The effective electron mass is calculated with PBEsol in VASP for one candidate at a time, until one of 13 crystals of four elements gives 0.56 mₑ within 0.02 mₑ.

From previous calculations, the minimum direct gap is available for each candidate. These values are given below.

```
candidate            minimum direct gap (eV)
SrHfAl2O6 (R32)                          3.7
La4GaAgO8 (C2/m)                         1.5
LiIn3As2Se2 (P-4m2)                      0.3
MgZn4SeS4 (R3m)                          1.6
GaAuSnS4 (I-4)                           0.8
TaNbZnO6 (P4_2nm)                        2.5
ScInCd3O6 (R3m)                          0.5
Sc2InB2N5 (R-3m)                         1.1
Si2SnPbO8 (Pm)                           0.8
ScAl2GaN4 (R-3m)                         2.1
Sr2ZrTiO6 (Fm-3m)                        2.4
GaBSeO2 (Ima2)                           1.6
CsNaSn2Cl6 (P4/mmm)                      0.5
```

For crystals of four elements, earlier calculations indicate that the effective electron mass is mostly larger where the minimum direct gap is larger. Candidates are selected with this in mind.

SrHfAl2O6 is calculated first, giving 0.64 mₑ.

The result is too high. Sr2ZrTiO6, whose minimum direct gap is smaller at 2.4 eV, follows and gives 0.57 mₑ.

The search among the crystals ends here, since this one fulfils the condition.